At which biaxial strain in the (0001) plane does the minimum direct gap of WMoTe3Se (P3m1) reach 0.483 eV, within 0.020 eV? This is answered by calculations with rev-vdW-DF2 in VASP 6.6.1. Runs can be carried out at -1.2, 0, +1.2 and +2.4 %, and at no other setting.

Starting at 0 %, the calculation gives 0.673 eV. The result exceeds the target, but from one run alone the direction of change is unknown. A second run at -1.2 % gives 0.786 eV. A linear estimate gives about +2.0 %. The next run uses the nearest available setting, +2.4 %, and yields 0.484 eV. This agrees with the target of 0.483 eV to within the tolerance, which ends the search after three runs.